Task: find the biaxial strain in its plane at which the band gap of GeBi2Te4 (single layer) reaches 0.90 eV, within 0.01 eV. Calculations with PW91 in FLEUR answer this. Crystal structures were relaxed beforehand with PBEsol. Only the following settings are available for runs: 0, +1, +2 and +3 %.

A first calculation at +2 % yields 0.82 eV. Below target, direction unknown. Next run at +1 %: 0.91 eV.

The target is met within the tolerance, which ends the search. By interpolation, the setting for exactly 0.90 eV is about +1.11 %.